# Transverse strain of GaMo3 (Pm-3n) as a function of strain along [001] under uniaxial stress

The transverse strain of GaMo3 (Pm-3n) was to be brought to 0.354 %, within 0.030 %, by choice of the strain along [001] under uniaxial stress. The runs used PBE in VASP. Runs were possible only at the following settings: -1.5, -0.75, +0.75 and +1.5 %.

A first run at +1.5 % gave -0.339 %. Because a crystal that is stretched in one direction usually shrinks across it and the value so far was too low, the setting +0.75 % was tried next. It gave -0.172 %. The last two runs, joined by a straight line, met the target near -1.61 %. The next run used -1.5 %, as near as was available, and gave 0.361 %. This was close enough to 0.354 %, and the search was closed after three runs.